Which of the crystals that contain nickel has the mean nearest-neighbour distance we want?

There are 14 crystals that contain nickel to choose from, and the target is a mean nearest-neighbour distance of 1.9623 Å, within 0.0100 Å. Each candidate gets its own PET-OMat-S calculation in UPET 0.3.1. Known values of mean atomic mass for all candidates are collected below.

```
candidate              mean atomic mass (u)
Ni3Cu2AgSn2 (Pmm2)                     81.1
NiPtSi (half-Heusler)                  94.0
MnFe4Ni3Pt2 (Pm)                       84.5
LiNiO2 (C2/m)                          24.4
CoNi2Cu3P3 (Amm2)                      51.1
Ni2RuSi6 (I4/mmm)                      43.0
Mn6Ni5Pt (P2/m)                        68.2
Cs2NiBrCl5 (I4mm)                      64.6
NiIr2 (Immm)                          147.7
Ni2IrRuSi4 (Pm)                        65.4
Al4CoNiCu2 (P4/mmm)                    44.1
CrNiTe2 (R3m)                          91.5
NiIr2RuSi8 (Cmmm)                      64.1
Mn2NiAuSb2 (P-62m)                    101.5
```

A useful pattern holds for crystals that contain nickel in earlier results: a higher mean atomic mass mostly comes with a larger mean nearest-neighbour distance.

Starting with MnFe4Ni3Pt2, the calculation gives 2.5295 Å.

Above the target, then. Next in line is LiNiO2, chosen for its lower mean atomic mass of 24.4 u, and it gives 1.9603 Å.

That matches the target of 1.9623 Å, so this crystal is the one sought.